**Screening crystals that contain silicon for a chosen minimum direct gap**

Out of 16 crystals that contain silicon, we wanted the one whose minimum direct gap is 2.3 eV, give or take 0.2 eV. Each candidate was calculated in turn with TASK, using GPAW. For the crystal structures, a relaxation with another method, PBEsol, was done first.

For each candidate, the mean atomic mass is already known, as listed below.

```
candidate     structure  mean atomic mass (u)
HfSi5N8             I-4                    31
Si4GePb            Imm2                    65
ZrZn2SiO6            R3                    35
Si4PbC5           I-4m2                    38
TiZn2SiO6            R3                    30
HfSi2SnO8          Pmmm                    40
HfSiC2             P3m1                    58
HfSiO4             Cmmm                    45
HfSi2PbO8         I-4m2                    47
TiPtSi     half-Heusler                    90
Si7Ge             P-4m2                    34
SiC         zinc blende                    20
Si7Sn                R3                    39
Si3N4             I-43d                    20
SiGe3              P3m1                    61
SiO2             rutile                    20
```

The choice is guided by earlier results for crystals that contain silicon: in those, a higher mean atomic mass mostly came with a smaller minimum direct gap.

1. The search begins with HfSiO4. Its minimum direct gap is 3.3 eV.
2. The result is above the target. I therefore moved to a crystal with a higher mean atomic mass, namely HfSiC2 (58 u), which gives 2.0 eV.
3. This is less than the target, which points toward a lower mean atomic mass. HfSi2PbO8, with 47 u, gives 2.4 eV.

This crystal is the answer, since its result is within the tolerance of the target.